SiSnC2 (P3m1): finding the right biaxial strain in the (0001) plane for a target maximum zone-centre phonon frequency without LO shift

We want the maximum zone-centre phonon frequency without LO shift of SiSnC2 (P3m1) at 718 cm⁻¹, within 1 cm⁻¹, and need the biaxial strain in the (0001) plane that gets us there. Method: MACE-MPA-0, program: MACE. The available settings are limited to -2.25, -1.5, -0.75 and 0 %, and the answer must be sought among these.

Run 1 at 0 % gives 705 cm⁻¹. Since the first run already used an extreme setting and its value was too low, the search can only move one way. -1.5 % is next and gives 714 cm⁻¹.

A straight line through the last two runs hits the target at about -2.17 %. The nearest available setting is -2.25 %, which gives 718 cm⁻¹. That matches 718 cm⁻¹ within the tolerance. Search finished.